**Finding the share of Ag replaced by Pd that brings Ag (fcc) to a chosen volume per atom**

At which share of Ag replaced by Pd does the volume per atom of Ag (fcc) reach 15.89 Å³, within 0.10 Å³? Calculations with PBE in VASP answer this. Each candidate setting must come from this list: 0, 25, 50, 75 and 100 %.

At 0 %, the calculation returns 17.82 Å³. The search starts at an extreme setting, and the value there is too high. That leaves only one direction to go. Setting 25 % comes next and yields 17.10 Å³.

Fitting a straight line to the last two runs, we expect the target at about 67 %. The run at 75 %, the nearest setting, returns 15.84 Å³. The value falls inside the tolerance around the target, which ends the search after three runs.